## A screen of crystals of space group P3m1 by longitudinal speed of sound

In this part we want to find which of 12 crystals of space group P3m1 has a longitudinal speed of sound of 6.5 km/s, within 0.1 km/s. The longitudinal speed of sound is calculated for one candidate at a time with MACE-MPA-0 in MACE 0.3.16. From earlier calculations we already know the mean nearest-neighbour distance for every candidate. These values are shown here:

| candidate | mean nearest-neighbour distance (Å) |
|---|---|
| Ta2VMoC2 | 2.13 |
| In3SbAsP | 2.67 |
| Ba2SrTi3O9 | 2.06 |
| CaTiSeO2 | 2.17 |
| TiSi3C4 | 1.91 |
| InBP2 | 2.14 |
| TaNbMo | 2.78 |
| BeHg2Te3 | 2.67 |
| Zn3HgO4 | 2.03 |
| Si3Sn | 2.44 |
| Zn5HgSe3S3 | 2.43 |
| Zn2BeHgS4 | 2.29 |

Our choice was guided by earlier results for crystals of space group P3m1, where those with a larger mean nearest-neighbour distance mostly have a lower longitudinal speed of sound.

The first candidate is BeHg2Te3, and its longitudinal speed of sound comes out as 3.0 km/s. This is lower than we want, so we went to Zn3HgO4, whose mean nearest-neighbour distance of 2.03 Å is smaller. We get 4.4 km/s. Since this is too low, the next candidate should have a smaller mean nearest-neighbour distance. We chose TiSi3C4 (1.91 Å) and got 9.9 km/s. We made three runs in total and did not find the crystal we were after. From what we have seen so far, and following the rule that guided the search, its mean nearest-neighbour distance should be somewhere between 1.91 Å and 2.03 Å. Unfortunately, no candidate we have not tried yet lies between those two values. The best we managed was 4.4 km/s, for Zn3HgO4.